# Which of the crystals that contain vanadium has the bulk modulus we are after

The question was which of 11 crystals that contain vanadium has a bulk modulus of 203.2 GPa, within 5.0 GPa. I calculated the bulk modulus one candidate at a time with PET-OMAD-S in UPET 0.3.1.

For each candidate, the formation energy is known from previous calculations:

| candidate | structure | formation energy (eV/atom) |
|---|---|---|
| TiVMo | Imma | 0.260 |
| V2In | I4/mmm | 0.046 |
| Ta2Nb2VN5 | P-6m2 | -1.334 |
| VMoSi4 | C2/m | -0.575 |
| TiVCN | P4/mmm | -1.127 |
| NbV3SiC3 | Immm | -0.075 |
| Ti2VC3 | I4/mmm | -0.807 |
| VW3Si8 | P2/m | -0.475 |
| V2WGe6 | C222 | -0.179 |
| Nb2VC3 | P-3m1 | -0.562 |
| Nb5VAs2 | P-4m2 | -0.369 |

The guide here was a trend from earlier results for crystals that contain vanadium, in which a higher formation energy mostly comes with a lower bulk modulus. First up was Ti2VC3, with a result of 252.1 GPa. The value was above the target. Going to a higher formation energy meant Nb5VAs2, at -0.369 eV/atom, which gave 168.7 GPa. A straight line through the last two results puts the target at a formation energy of about -0.550 eV/atom. Of the candidates left, Nb2VC3 comes nearest (-0.562 eV/atom), and it gave 283.4 GPa. Going by a straight line through the last two results, a formation energy of about -0.427 eV/atom should hit the target. That made VW3Si8, with -0.475 eV/atom, the next choice, and it gave 205.9 GPa. This one fits, and the search ended after four runs.